# Biaxial strain in the (11-20) plane and the band gap of NaTaN2 (R-3m)

This section determines the biaxial strain in the (11-20) plane at which the band gap of NaTaN2 (R-3m) reaches 2.186 eV, within 0.009 eV. The question is answered by calculations with HSE06@PBE in GPAW 26.7.0. The atomic positions and cell shapes were taken from earlier relaxations carried out with r2SCAN. Calculations can be performed only at the following settings: -2.4, -1.6, -0.8 and 0 %.

The starting point is 0 %, which gives 2.360 eV.

A result above the target at the outermost setting leaves only one direction open for the search. The calculation proceeds to -0.8 %, which gives 2.305 eV.

A straight line through the last two runs reaches the target at about -2.53 %. The nearest available setting is -2.4 %, which gives 2.182 eV.

This agrees with the target within the tolerance, so no further calculation is required.